# Finding a target density among crystals of space group Pmmm

Using PBE in SIESTA 5.4.2, I compute the density of one candidate after another among 14 crystals of space group Pmmm until one is at 4.197 g/cm³ to within 0.300 g/cm³. The mean atomic mass is already known for every candidate and is listed below.

| candidate | mean atomic mass (u) |
|---|---|
| Sc3GaN4 | 32.58 |
| Ti2NbVSi4 | 43.99 |
| Mg3ZnO4 | 25.29 |
| Ti2TaCoSi4 | 55.99 |
| FeNiPdPt | 104.01 |
| Cs2SnPbI5Cl | 126.17 |
| ZrTi2NbSi4 | 49.03 |
| TiIr2RuO8 | 55.11 |
| ZrTi2VSi4 | 43.78 |
| NiCuRu2 | 81.09 |
| Al4NiCu2Pt | 61.10 |
| CaPdSO | 48.64 |
| CoNiIrW | 123.42 |
| ZrTi2TaSi4 | 60.03 |

Earlier results for crystals of space group Pmmm show that those with a higher mean atomic mass mostly have a higher density. I use this to choose the next candidate.

The first candidate is ZrTi2NbSi4, and its density comes out as 5.104 g/cm³. To bring the value down I chose Ti2NbVSi4, whose mean atomic mass of 43.99 u is lower. Its result is 4.971 g/cm³. Above target. Next candidate: ZrTi2VSi4, mean atomic mass 43.78 u, which is lower. It gives 4.774 g/cm³. The result is above the target, so I picked Sc3GaN4, with a lower mean atomic mass of 32.58 u. Result: 4.832 g/cm³. Sc3GaN4 went the wrong way, contrary to the rule of thumb. Clearly the mean atomic mass is not the only factor. To bring the value down I chose Mg3ZnO4, whose mean atomic mass of 25.29 u is lower. Its result is 4.246 g/cm³. Good enough: this crystal meets the target, and it took five runs.